Given 11 crystals of space group R-3m, we look for one whose band gap equals 4.773 eV within 0.200 eV, calculating candidates one by one with G0W0@r2SCAN in VASP. Before the calculations, each structure was relaxed using r2SCAN. The candidates and their known mean atomic masses:

| candidate | mean atomic mass (u) |
|---|---|
| Sc2GaIn2N5 | 46 |
| HfTi3O8 | 38 |
| KN3 | 20 |
| Mg2Al3GaO8 | 23 |
| Zr3HfO8 | 48 |
| YSc2In2N5 | 48 |
| Mg2AlGa3O8 | 29 |
| MgCN2 | 16 |
| SrCaO2 | 40 |
| MgO | 20 |
| BaCN2 | 44 |

In earlier results for crystals of space group R-3m, crystals with a higher mean atomic mass mostly have a smaller band gap. This rule, which applies to crystals of space group R-3m, directs the search.

A first calculation, for Mg2AlGa3O8, yields a band gap of 6.099 eV.

The result exceeds the target. We therefore choose SrCaO2, whose mean atomic mass is higher (40 u), and obtain 5.410 eV.

This result is too high. A crystal with a higher mean atomic mass is tried next. That is BaCN2, with a mean atomic mass of 44 u. It gives 4.665 eV.

This crystal is the one sought, and the search ends.